**How I found the biaxial strain in the (001) plane for a chosen density in TiTaAl6 (Cmmm)**

I searched for the biaxial strain in the (001) plane at which the density of TiTaAl6 (Cmmm) comes to 5.081 g/cm³, with a tolerance of 0.030 g/cm³, running PET-MAD-S 1.6 in UPET 0.3.1. For this I'm restricted to runs at -3, -1.5, 0, +1.5 and +3 %.

I started at 0 % and got 5.200 g/cm³. At this point the value is too high. Since stretching a crystal usually lowers its density, I moved to +3 %, which gave 4.933 g/cm³. A straight line through the last two runs reaches the target at about +1.3 %. The nearest setting I can use is +1.5 %, which gives 5.063 g/cm³. That meets the target within the tolerance, after three runs.